Matching a target formation energy within a set of crystals that contain indium

A search is made among 12 crystals that contain indium for a formation energy of -0.29 eV/atom, within 0.07 eV/atom. One candidate at a time is calculated, with PBEsol in Quantum ESPRESSO. The candidates, with their known mean atomic mass:

| candidate | mean atomic mass (u) |
|---|---|
| Al3InN4 (Cm) | 31 |
| GaIn4As4P (R3m) | 86 |
| Ga5In3N8 (P3m1) | 50 |
| Al2In3BSb3P3 (P31m) | 72 |
| InBSF4 (F-43m) | 33 |
| GaIn5P6 (P3m1) | 69 |
| In7P6N (Imm2) | 72 |
| V2GaInO8 (P2) | 35 |
| YSc3In3N7 (R3m) | 48 |
| InBr (Cmcm) | 97 |
| Sr3Zr3In2N2 (P-4m2) | 79 |
| AlIn4BAs6 (P3m1) | 79 |

Among crystals that contain indium, a higher mean atomic mass has mostly gone with a higher formation energy in earlier results. The choice is guided by this. For In7P6N, taken first, the formation energy is -0.13 eV/atom. Above target, so the next candidate has a lower mean atomic mass: GaIn5P6 at 69 u, giving -0.22 eV/atom. With this, a crystal matching the target of -0.29 eV/atom is identified. The search ends here.